# Looking among crystals of space group Cm for a given formation energy

The question is which of 11 crystals of space group Cm has a formation energy of −1.964 eV/atom, within 0.080 eV/atom. We calculate the formation energy one candidate at a time, with AM05 in SIESTA. The following table lists the mean nearest-neighbour distance for each candidate, taken from earlier calculations.

| candidate | mean nearest-neighbour distance (Å) |
|---|---|
| Na4SiGeO6 | 1.897 |
| CoNiPt6Si8 | 2.362 |
| Mg2SiSnO6 | 1.850 |
| InAlSb2 | 2.841 |
| Zn2CdHgS4 | 2.393 |
| ZnCd3S4 | 2.442 |
| CuAg2TeS3Cl | 2.358 |
| AlGa3As3N | 2.204 |
| HfGeSn2O8 | 2.000 |
| InBSb2 | 2.345 |
| AlGa3Sb3P | 2.521 |

We are guided by earlier results for crystals of space group Cm, in which those with a larger mean nearest-neighbour distance mostly show a higher formation energy.

We start with Na4SiGeO6, which gives −2.047 eV/atom. That is too low, so we turn to a crystal with a larger mean nearest-neighbour distance: HfGeSn2O8, whose mean nearest-neighbour distance is 2.000 Å. It gives −1.933 eV/atom. This is the crystal we were looking for, and the search ends here.